### Search among crystals that contain fluorine for a specified minimum direct gap

For 15 crystals that contain fluorine, the minimum direct gap is computed one by one with r2SCAN using VASP, until a value of 7.601 eV within 0.300 eV is found. The geometries used here had been relaxed with PBEsol. The following table gives the mean atomic mass, already known, for every candidate.

| candidate | structure | mean atomic mass (u) |
|---|---|---|
| AgAsF4 | Pmn2_1 | 43.1 |
| NbS2F | Amm2 | 44.0 |
| CsRbSnF6 | P3m1 | 50.1 |
| InCuF4 | C2/m | 42.4 |
| K2NaScF6 | Fm-3m | 26.0 |
| Rb4AsF | R-3m | 72.6 |
| Sc2CF2 | P-3m1 | 28.0 |
| Rb2NaInF6 | Fm-3m | 42.3 |
| KYF4 | R-3m | 34.0 |
| LuSF | R-3m | 75.3 |
| Cs2NaBiF6 | Fm-3m | 61.2 |
| Cs2CuBiF6 | Fm-3m | 65.2 |
| SrF2 | fluorite | 41.9 |
| Li2YTe2F | Cmmm | 62.8 |
| NaLi4F5 | I4/mmm | 14.6 |

Among crystals that contain fluorine, those with a higher mean atomic mass have mostly been found to have a smaller minimum direct gap. The choice is guided accordingly. The first candidate is Cs2CuBiF6, and its minimum direct gap comes out as 1.763 eV. Since the result is too low, a lower mean atomic mass is required. The candidate Sc2CF2 (28.0 u) gives 1.707 eV. Contrary to the rule of thumb, the result for Sc2CF2 moved away from the target. The mean atomic mass is therefore not a sufficient guide, and the search is continued. As the value lies below the target, NaLi4F5 is selected, having a lower mean atomic mass of 14.6 u. It gives 9.008 eV. As the value lies above the target, K2NaScF6 is selected, having a higher mean atomic mass of 26.0 u. It gives 7.868 eV. This crystal is accordingly taken as the one that was looked for, and no further crystals are examined.